The aim of this series of runs is to find the biaxial strain in the (001) plane at which the in-plane stress of NbO2 (I4_1/amd) reaches 9.67 GPa, within 2.00 GPa. Each run is a PBEsol calculation in Quantum ESPRESSO. The settings available for runs are -3, -1.5, +1.5 and +3 %, and each run uses exactly one of them.

Starting at -3 %, the value obtained is -26.92 GPa.
The result up to here was too low. Given that more stretching needs more tensile stress, the appropriate next setting was +1.5 %, and it gave 9.92 GPa.
As this lies within the tolerance of the target, the search ended at this point.